The aim is to find, among 13 crystals that contain iron, one with a longitudinal speed of sound of 4.834 km/s (tolerance 0.020 km/s). Each candidate is calculated in turn with MEAM in LAMMPS. Known volumes per atom from earlier calculations, per candidate:

\begin{tabular}{lr}
\hline
candidate & volume per atom (Å³) \\
\hline
Fe2Co3Ni3 (Pmmm) & 11.27 \\
FeCo3Ni (R3m) & 11.19 \\
MnFe2Ni9 (P4/mmm) & 11.25 \\
MnFe2Co (Pmmm) & 11.60 \\
MnFe2Ni9 (P-3m1) & 11.26 \\
Mn3Fe9Co4 (Pmmm) & 11.73 \\
MnFe2 (Fmmm) & 11.89 \\
FeCo2Ni (Pmm2) & 11.25 \\
Fe2CoNi2 (R-3m) & 11.34 \\
Fe4Ni (R-3m) & 11.65 \\
FeCoNi2 (Cmmm) & 11.27 \\
FePd (WC type) & 13.65 \\
FeCoNi (I4mm) & 11.34 \\
\hline
\end{tabular}

Previous results for crystals that contain iron say that a larger volume per atom mostly means a lower longitudinal speed of sound, at least within this group. The search relies on that.

The first run, for Fe2Co3Ni3, gives 6.181 km/s. Since the value is too high, a larger volume per atom is needed. FePd, with 13.65 Å³, gives 4.843 km/s. That is close enough to 4.834 km/s to be within the tolerance, so this crystal is the one sought.